PdP2 (C2/c): mean nearest-neighbour distance against biaxial strain in the (001) plane

For PdP2 (C2/c), the mean nearest-neighbour distance depends on the biaxial strain in the (001) plane. This search finds the biaxial strain in the (001) plane that gives a mean nearest-neighbour distance of 2.274 Å, within 0.001 Å. The calculations are done with PET-OMat-S in UPET. Only the settings 0, +0.5, +1 and +1.5 % are available for runs.

The search starts at 0 %. The result is 2.271 Å. The current value is too low. It is known that stretching a crystal usually moves its atoms apart. The search therefore moves to +0.5 %, which gives 2.274 Å. The target of 2.274 Å is reached within the tolerance. The search stops after two runs.